The aim is to find which of 13 crystals that contain oxygen has a minimum direct gap of 1.332 eV, within 0.100 eV. The minimum direct gap is calculated with revPBE in Quantum ESPRESSO, one candidate at a time. All structures had been relaxed with r2SCAN before these calculations. The candidates, with their known mean atomic mass:

```
candidate,structure,mean atomic mass (u)
SnSiO4,F-43m,35
Ba2BiSbO6,Fm-3m,70
SnSiO4,P2_1/c,35
YNbO4,P-4m2,41
SiO2,P4_12_12,20
SiGeO4,F-43m,27
BaSrHf2O6,P4/mmm,68
Cu2PbO2,C2/c,73
ZnIn4CdO8,F-43m,55
Ta2NbVO10,Pm,48
Na2AsPH8O10,Pm,15
NaLaTi2O6,Fm-3m,35
Tl2CdSe2O6,R-3m,70
```

The choice is guided by earlier results for crystals that contain oxygen: where the mean atomic mass is higher, the minimum direct gap is mostly smaller.

The search begins with YNbO4, at 2.151 eV.

This is too high, so a crystal with a higher mean atomic mass is next: Ta2NbVO10, at 48 u. It gives 1.623 eV.

A straight line through the last two points meets the target at a mean atomic mass of about 52 u, so ZnIn4CdO8 (55 u) is next. It gives 1.310 eV.

This is within tolerance of the target, 1.332 eV, so this crystal is the one sought. The search took three runs.